Which biaxial strain in its plane yields a film height of 3.30 Å (within 0.01 Å) for CdI2 (single layer)? We answer with PBEsol calculations in Quantum ESPRESSO. Runs are possible at 0, +1, +2 and +3 %, and at no other setting.

We begin with 0 %. The result is 3.41 Å. The run at the extreme setting returns a value above the target. This leaves settings on one side only, and the next candidate there is +2 %. It yields 3.33 Å.

The last two runs, joined by a straight line, reach the target near +2.8 %. The run at +3 %, the nearest setting, returns 3.30 Å. This matches the target 3.30 Å within the tolerance, so no further run is needed. The search uses three runs.

The table lists every run described above, in the order in which we make them.

```
strain (%)  height (Å)
0                 3.41
2                 3.33
3                 3.30
```